At which share of In replaced by Al does the gap between filled and empty levels of InSe (R3m) equal 1.339 eV, within 0.020 eV? Calculations with HSE06+D3 in VASP settle it. The search is limited to 0, 7.14, 12.5 and 25 %. Runs cannot be made at any other setting.

At 0 %, the first calculation gives 1.213 eV. The first run used the setting at one end of the range. Its value was too low. Only settings on one side remain. The next run uses 12.5 %. It gives 1.390 eV. The last two runs suggest, on a straight line, a setting of about 8.9 %. The nearest available one is 7.14 %. At 7.14 %, the value is 1.329 eV. That is close enough to 1.339 eV. No further runs are needed.